Maximum atomic spin moment among films that contain selenium

Our aim was to find a candidate among 11 films that contain selenium with a maximum atomic spin moment within 0.2 μB of 6.9 μB. The calculations were done one crystal at a time in the unnamed plane-wave code with PBEsol. The table below lists the mean nearest-neighbour distance of each candidate, taken from earlier calculations.

| candidate | crystal structure | film | mean nearest-neighbour distance (Å) |
|---|---|---|---|
| V2SeO3(100) | – | 9 Å, Se at the surface | 1.93 |
| ZrVSe4(010) | Pc | 12.6 Å | 2.51 |
| Gd2SeO2(10-11) | P-3m1 | 12.0 Å | 2.34 |
| Mo3Se2O4(111) | – | 8 Å, Se at the surface | 2.19 |
| Pr2SeO2(11-20) | P-3m1 | 3.9 Å | 2.31 |
| Ti2Nb2SeO7(100) | – | 13 Å, Se at the surface | 1.99 |
| Ba3IrSeO5(010) | – | 12 Å, Se at the surface | 2.18 |
| CsErSe4(100) | P4/nbm | 6.1 Å | 2.66 |
| Mn3Te2Se4(001) | – | 9 Å, Te at the surface | 2.46 |
| Ba2TiMnSe5S(10-10) | – | 12 Å, S at the surface | 2.57 |
| LiGdSe2(11-20) | R-3m | 6.1 Å | 2.70 |

Previous results for films that contain selenium suggest that the mean nearest-neighbour distance and the maximum atomic spin moment tend to rise together: a larger mean nearest-neighbour distance mostly means a larger maximum atomic spin moment. We let this guide our choice.

For CsErSe4(100), our first candidate, we get a maximum atomic spin moment of 2.6 μB. That falls short of the target. Moving to a larger mean nearest-neighbour distance, we tried LiGdSe2(11-20) at 2.70 Å, which gives 6.9 μB. This matches 6.9 μB within the tolerance, so the search is over.